The question to be answered is at which biaxial strain in the (100) plane the maximum atomic spin moment of Hf2TiCrN4 (P2/m) reaches 1.941 μB, within 0.010 μB. It is answered by calculations with PBE in SIESTA 5.4.2. The settings at which a calculation may be performed are restricted to -1.5, 0, +1.5 and +3 %.

The first run, at +3 %, gives 2.236 μB. The first run was made at the extreme setting, and the value obtained is too high. Only settings on one side remain, so +1.5 % is taken next. It gives 2.087 μB. If the last two points are joined by a straight line, the target is met at roughly 0.0 %. At 0 %, the nearest setting that can be used, the result is 1.986 μB. The last step went in the right direction but not far enough, so the setting is moved further, to -1.5 %. This gives 1.941 μB. This is within the tolerance, and the search is ended.